Calculations with PBEsol in the unnamed plane-wave code are used to find at which strain along [0001] under uniaxial stress the volume per atom of ZrTa2C3 (P-3m1) comes to 11.60 Å³, within 0.01 Å³. The available settings are 0, +0.8, +1.6 and +2.4 %. No other settings can be run.

The first run, at +0.8 %, gives 11.51 Å³.

The value so far is too low. Since stretching a crystal usually gives it more volume, the next setting is +2.4 %. It gives 11.60 Å³. The target is met within the tolerance, and the search is complete.